**What share of In replaced by Ga gives InSe (R3m) the wanted volume per atom**

Target for InSe (R3m): a volume per atom of 27.96 Å³, within 0.20 Å³. I vary the share of In replaced by Ga and calculate each setting with PET-OMat-S+D3(BJ) in UPET 0.3.1. My calculations are restricted to 0, 25, 50, 75 and 100 %, so the answer has to come from those runs.

I start at 50 %, which gives 26.78 Å³.

The value is below the target, but one point is not enough to know which way to go. At 0 % I get 29.29 Å³.

A straight line through the last two runs reaches the target at about 26 %. The nearest available setting is 25 %, which gives 28.02 Å³.

Close enough to 27.96 Å³. I stop the search after three runs.